Problem: find one of 8 crystals with the rutile structure with a formation energy of -0.33 eV/atom, allowing 0.05 eV/atom. Calculations use PBE+D3(BJ) in VASP 6.6.1, one candidate at a time.

The mean atomic mass is already known for each candidate:

```
candidate	mean atomic mass (u)
CrBr2	71
MgF2	21
HgF2	80
GeO2	35
AgF2	49
CdF2	50
TaS2	82
SnS2	61
```

In earlier results for crystals with the rutile structure, crystals with a higher mean atomic mass mostly have a higher formation energy. This rule, which applies to crystals with the rutile structure, directs the search.

A first calculation, for AgF2, yields a formation energy of -1.09 eV/atom. The result is below target, so a higher mean atomic mass is called for. SnS2 has 61 u and comes out at -0.35 eV/atom. The result meets the target of -0.33 eV/atom, so this is the crystal that was looked for.